The question here is which of 13 crystals that contain lithium reaches a band gap of 1.5 eV, give or take 0.2 eV. We calculated the band gap one candidate at a time, using r2SCAN in GPAW. The structures we used were relaxed beforehand with a different method, PBEsol. To guide the search, the table shows the known mean atomic mass of each candidate.

\begin{tabular}{lrr}
\hline
candidate & structure & mean atomic mass (u) \\
\hline
BaCaLi2Bi2 & P-3m1 & 101.5 \\
LiS & P6\_3/mmc & 19.5 \\
Li3Sn2Bi2 & C2/m & 96.6 \\
LiIn & CsCl type & 60.9 \\
Li2GePbS4 & I-4 & 52.7 \\
LiTaO3 & C2/m & 47.2 \\
LiAgF2 & R-3m & 38.2 \\
Li2GePbSe4 & I-4 & 76.2 \\
Li2TaNbO6 & R-3 & 38.4 \\
Li3Ag3I5Br & P3m1 & 88.2 \\
LiIn2Pt & Heusler & 107.9 \\
Li2GeO3 & Cmc2\_1 & 22.4 \\
Li2GePbTe4 & I-4 & 100.5 \\
\hline
\end{tabular}

For crystals that contain lithium, a higher mean atomic mass usually goes along with a smaller band gap, based on earlier results. This helped us choose the next candidate.

1. The first candidate is Li3Sn2Bi2, and its band gap comes out as 0.0 eV.
2. The result is too low. LiIn, with a mean atomic mass of 60.9 u, is a candidate with a lower mean atomic mass, and it gives 0.0 eV.
3. This is too low, so next we tried a crystal with a lower mean atomic mass: LiAgF2, whose mean atomic mass is 38.2 u. It gives 2.2 eV.
4. From a straight line through the last two results, the target lies at a mean atomic mass of about 45.4 u. The nearest candidate left is LiTaO3, with 47.2 u, giving 4.7 eV.
5. This goes against the rule of thumb: LiTaO3 takes us further from the target. Clearly the mean atomic mass does not decide everything, so we continued. Being above the target, this calls for a higher mean atomic mass. The next candidate is therefore Li2GePbS4, whose mean atomic mass of 52.7 u leads to 1.5 eV.

That is close enough, so this is the one.